This entry searches 10 crystals of space group R-3 that contain oxygen for a volume per atom of 10.29 Å³, allowing a deviation of 0.20 Å³. Each candidate is calculated separately with PBEsol in VASP 6.6.1. The mean atomic mass is already known for each candidate and is listed below:

```
candidate,mean atomic mass (u)
Sc2AlFeO6,26.9
Y2SnPbO6,60.0
Ba2ScBiO6,62.5
GaIn3O6,51.0
Li2TaNbO6,38.4
MnSnO3,44.3
ZnSnO3,46.4
NaNbO3,32.8
ZrMnO3,38.8
TiSnO3,42.9
```

The choice follows a trend seen in earlier results for crystals of space group R-3 that contain oxygen, in which a higher mean atomic mass mostly goes with a larger volume per atom.

For GaIn3O6, the first candidate, the calculation yields 11.98 Å³. Since the value is too high, Li2TaNbO6 is calculated next, its mean atomic mass (38.4 u) being lower. The result is 10.58 Å³. The value lies above the target. The search therefore turns to NaNbO3, whose mean atomic mass of 32.8 u is lower, and obtains 12.80 Å³. The calculation for NaNbO3 does not follow the rule of thumb, as the result moves away from the target. Other factors besides the mean atomic mass are evidently involved, and further candidates are considered. Since the value is too high, Sc2AlFeO6 is calculated next, its mean atomic mass (26.9 u) being lower. The result is 10.38 Å³. The search thus ends with this crystal, whose value matches the target of 10.29 Å³ within the tolerance.